The question here is which of 14 crystals that contain bismuth has a Fermi velocity of 11.04 ×10⁵ m/s, within 0.20 ×10⁵ m/s. The Fermi velocity was calculated with PBE in GPAW, for one candidate at a time.

The following table lists the mean nearest-neighbour distance of each candidate, taken from earlier calculations.

```
candidate   structure  mean nearest-neighbour distance (Å)
AlInBi2          Pmmm                                 3.08
ZnSiBi2          P3m1                                 2.71
MnBi        NiAs type                                 2.87
Cu2BiBr         P-6m2                                 2.78
HgGeBiSb          R3m                                 2.80
SnPbBiP           R3m                                 2.80
InNi2Bi          Immm                                 2.77
AuPdSnBi         P3m1                                 2.81
GaAuBi2        P4/mmm                                 3.20
Mg3Bi      Cu3Au type                                 3.26
Mg2Bi          I4/mmm                                 3.25
PbBi           P4/mmm                                 3.53
PdPtBiSb         P3m1                                 2.79
Mg2Bi          P6/mmm                                 3.11
```

For crystals that contain bismuth, earlier results indicate that the Fermi velocity is mostly higher where the mean nearest-neighbour distance is larger. The choice of candidates follows this trend.

The search begins with ZnSiBi2. Its Fermi velocity is 4.05 ×10⁵ m/s. The result falls short of the target, which points to a crystal with a larger mean nearest-neighbour distance. For Mg3Bi, with 3.26 Å, the value is 10.17 ×10⁵ m/s. This is too low, so the next candidate should have a larger mean nearest-neighbour distance. We chose PbBi, with a mean nearest-neighbour distance of 3.53 Å, which gives 11.03 ×10⁵ m/s. The search is complete: this is the crystal being looked for.